The extinction coefficient at 193 nm of PbSe (rock salt) depends on the share of Pb replaced by Zn. Using PBEsol in GPAW, we search for the setting that brings it to 2.11, within 0.04. Only the settings 0, 25, 50, 75 and 100 % can be used in the calculations.

Starting at 75 %, the value comes out as 1.86. The value is below the target, and one run alone does not indicate the direction of change. A second run at 100 % gives 2.09. The result falls within the tolerance, and the search stops after two runs.